To find the strain along [100] under uniaxial stress at which Ge2TeS (Cm) attains a density of 5.118 g/cm³, within 0.008 g/cm³, we performed a series of rev-vdW-DF2 calculations with CP2K 2026.2. Since runs are possible only at -2.4, -1.2, 0, +1.2 and +2.4 %, the answer is restricted to these values.

An initial calculation at 0 % yields 5.057 g/cm³. It is known that stretching a crystal usually lowers its density. As the current result was too low, this pointed to −1.2 % as the next setting, and the run there gave 5.095 g/cm³. A straight line through the last two results reaches the target at about −1.9 %. The nearest available setting is −2.4 %, which gives 5.133 g/cm³. The search closed without success. Of the two adjacent settings −2.4 % and −1.2 %, whose results enclose the target of 5.118 g/cm³, −2.4 % comes nearer with 5.133 g/cm³, but still lies outside the tolerance, as does the other. Interpolating linearly between them gives about −1.9 % for the target.